Among 12 crystals that contain sodium, one with a band gap of 3.4 eV, within 0.1 eV, is sought. The band gap is obtained with PBE in GPAW, one candidate per run.

Earlier calculations give the formation energy for every candidate, as shown in the following table.

| candidate | structure | formation energy (eV/atom) |
|---|---|---|
| NaAuSe | P4/nmm | -0.4573 |
| Na2LiSb3S6 | P2/m | -0.6011 |
| NaYZr2O6 | Amm2 | -3.1121 |
| Na3SrYSe4 | P-43m | -1.2703 |
| Cs2Na2Sb2O5 | Cm | -1.4615 |
| BaNa2S2 | P-3m1 | -1.4918 |
| NaZrTiBiO6 | Cm | -2.4461 |
| Na4SeO5 | P-1 | -1.2889 |
| Na2In3Sn3 | Pmmm | -0.1012 |
| Na2MnSnTe4 | Cm | -0.4422 |
| Na2LiCo3O6 | C2/m | -1.3311 |
| NaLaZr2O6 | Cm | -3.1666 |

The candidates are crystals that contain sodium. For such crystals that contain sodium, earlier results link a higher formation energy with a smaller band gap in most cases. The choice relies on this link. Na2LiSb3S6 is calculated first and gives 0.0 eV. The result is too low, so the next candidate has a lower formation energy: NaYZr2O6, at -3.1121 eV/atom. It gives 3.5 eV. The result matches the target of 3.4 eV within the tolerance, so this crystal is the one sought.